## Finding the pressure that gives W4TeSe4S3 (P3m1) the wanted volume per atom

The aim here is to find the pressure at which W4TeSe4S3 (P3m1) has a volume per atom of 20.27 Å³, within 0.04 Å³. The calculations use rev-vdW-DF2 in CP2K 2026.2. Runs exist for 0, 0.5, 1, 1.5 and 2 GPa and for no other settings.

A first calculation at 0 GPa comes out at 20.48 Å³. So far the result is too high. We know that pressure lowers the volume per atom, so the search moves to 1 GPa. That run gives 20.04 Å³. A linear estimate from the last two runs points to about 0.48 GPa. We use 0.5 GPa, the closest setting available, and get 20.25 Å³. It is within the tolerance, so the search is done after three runs.